### The minimum optical phonon frequency of crystals of space group P3m1: a search for a given value

Calculations with LDA in CP2K 2026.2 are performed on one candidate at a time to find which of 9 crystals of space group P3m1 has a minimum optical phonon frequency of 51 cm⁻¹, within 2 cm⁻¹. The following table lists the candidates together with their bulk modulus, taken from earlier calculations.

| candidate | bulk modulus (GPa) |
|---|---|
| ScAlP2 | 76.27 |
| AlGa2SbP2 | 74.09 |
| Sn2TeSeS2 | 38.56 |
| Mo4Te7Se | 45.45 |
| ZnPbAsP | 62.32 |
| Al2GaSb2P | 64.00 |
| ZnSnAsP | 66.48 |
| Si3C | 117.17 |
| Ga2InSb3 | 51.66 |

The choice of candidates was guided by earlier results for crystals of space group P3m1, according to which those with a higher bulk modulus mostly show a higher minimum optical phonon frequency. The search is begun with AlGa2SbP2, giving 54 cm⁻¹. The result lies above the target. Accordingly, Al2GaSb2P, whose bulk modulus of 64.00 GPa is lower, is calculated next and gives 46 cm⁻¹. Linear estimation based on the previous two results points to a bulk modulus of about 70.31 GPa. Accordingly, ZnSnAsP, with 66.48 GPa, is calculated next, giving 51 cm⁻¹. The target of 51 cm⁻¹ is reached within the tolerance, and the search was completed after three runs with this crystal.